Goal: among 16 crystals of space group I-42m, one with a mean nearest-neighbour distance of 2.595 Å, within 0.030 Å. Candidates run one by one with LDA in SIESTA. Each candidate with its known mean atomic mass:

```
candidate   mean atomic mass (u)
AlCu2AgTe4                  96.5
CsRb2TaO8                   51.1
In4As3P                     89.4
AlNi2AgTe4                  95.3
Pd4Se3O                     84.8
VAu4O4                     100.3
Cu2AgPSe4                   72.7
Cd4TeSeS2                   90.0
TiSn3O8                     44.3
TiAg4Se4                    88.4
Ga4SbAsP2                   67.2
NaAg2BiTe4                 119.8
Cu3SbS4                     55.1
Ga4As3N                     64.7
Ga4As3P                     66.8
Cu2HgSiTe4                 108.3
```

In earlier results for crystals of space group I-42m, the mean nearest-neighbour distance is mostly larger when the mean atomic mass is higher. This is used to pick candidates.

Beginning with AlNi2AgTe4, the result is 2.498 Å. The result is too low, so Cu2HgSiTe4 follows, its mean atomic mass higher at 108.3 u. Result 2.579 Å. This crystal lies within tolerance of the target, and the search is complete.